The question was at which share of Hf replaced by Zr the band gap of HfO2 (Pca2_1) reached 4.22 eV, within 0.02 eV. It was answered with revTPSS calculations in VASP 6.6.1. The calculations used structures previously relaxed with PBEsol. Runs were available for 0, 25, 50, 75 and 100 %, and only for these.

A first run was made at 0 %. It gave 4.46 eV. Next came 50 %, which gave 4.06 eV. It was chosen because the first run, made at an extreme setting, had given a value that was too high, leaving settings on one side only. The straight line through the last two points crossed the target at about 30 %. At 25 %, the nearest setting, the result was 4.22 eV. This lay close enough to 4.22 eV, and the search was ended after three runs.